This section determines, by PBEsol calculations in Quantum ESPRESSO 7.5, the biaxial strain in the (10-10) plane that brings the mean nearest-neighbour distance of TaNbCN (P3m1) to 2.026 Å within 0.002 Å. Calculations are available only at the following settings: -3.6, -2.4, -1.2 and 0 %.

The first run, at 0 %, gives 2.030 Å. The setting -1.2 % is chosen next, since the value so far is too high and stretching a crystal usually moves its atoms apart. The calculation at -1.2 % gives 2.020 Å. The target 2.026 Å is bracketed by the results for the adjacent settings -1.2 % and 0 %, and neither result is within the tolerance. Of the two, 0 % comes closer, at 2.030 Å. Interpolating linearly, the target would be reached near -0.5 %.